Screening crystals of four elements for a wanted minimum direct gap

Among 12 crystals of four elements, the goal is a minimum direct gap of 2.660 eV, within 0.100 eV. Candidates are calculated individually with PBEsol using VASP. From earlier calculations, the volume per atom of each candidate is already known:

```
candidate	volume per atom (Å³)
Li6PBrO5 (F-43m)	10.89
CsNaPb2Cl6 (P4/mmm)	34.98
Li2Ga2TeO3 (C2)	17.12
BaCaZr2O6 (Cmmm)	14.02
YScBi2O6 (R3)	14.58
ZnAlGaO4 (R3m)	10.34
ZrGe2SnO6 (R3m)	13.97
BaZr2PbO6 (Cm)	14.57
HfBN2Cl (I-4m2)	13.23
Al6GaInN8 (Pm)	11.15
ZnCd5SeS5 (Cm)	24.34
RbBa2PCl2 (P-6m2)	34.73
```

In crystals of four elements, the volume per atom and minimum direct gap have tended to move in opposite directions in earlier results: a larger volume per atom mostly means a smaller minimum direct gap. That guides the search.

The first candidate, BaZr2PbO6, gives 3.751 eV. Since the result is too high, I moved to a crystal with a larger volume per atom, namely ZnCd5SeS5 (24.34 Å³), which gives 0.988 eV. A linear estimate based on the last two results points to a volume per atom of around 18.43 Å³. I took Li2Ga2TeO3, whose volume per atom of 17.12 Å³ is closest, and got 1.929 eV. That falls short, so the next candidate is YScBi2O6, with a smaller volume per atom of 14.58 Å³. Its result is 2.638 eV. So this is the one, and the search ends after four runs.